# Target minimum direct gap in crystals that contain gallium

We search 11 crystals that contain gallium for a minimum direct gap of 2.603 eV, within 0.080 eV. One candidate is calculated at a time, with LDA in GPAW. The crystal structures were relaxed with r2SCAN before these calculations.

Candidates and their known mean atomic mass:

| candidate | structure | mean atomic mass (u) |
|---|---|---|
| Ga2Se2S | Cm | 65.89 |
| YAl2GaO6 | R3 | 30.86 |
| YGaInN3 | Imm2 | 52.58 |
| AlGaInP3 | P3m1 | 50.74 |
| Sc2GaInSe6 | R3 | 74.83 |
| Ga3AlN4 | Cm | 36.52 |
| YGaIn2N4 | Pm | 55.54 |
| GaTlSe2 | I4/mcm | 108.01 |
| Mg2GaCuSe4 | I-42m | 62.22 |
| AlGa2P3 | C2 | 43.23 |
| Al5Ga3As8 | P1 | 58.97 |

For crystals that contain gallium, earlier results link the two properties. Those with a higher mean atomic mass mostly have a smaller minimum direct gap. The next candidate is chosen on this basis.

First we calculate Al5Ga3As8. The minimum direct gap is 1.133 eV.

Too low. We pick a candidate with a lower mean atomic mass, YAl2GaO6 (30.86 u). The result is 4.139 eV.

By a straight line through the last two points, the target lies at a mean atomic mass near 45.22 u. We pick AlGa2P3, with 43.23 u. It gives 1.529 eV.

A linear estimate from the last two results gives a mean atomic mass of about 38.14 u. The closest remaining candidate is Ga3AlN4, at 36.52 u. The result is 2.551 eV.

This is the crystal the search looked for.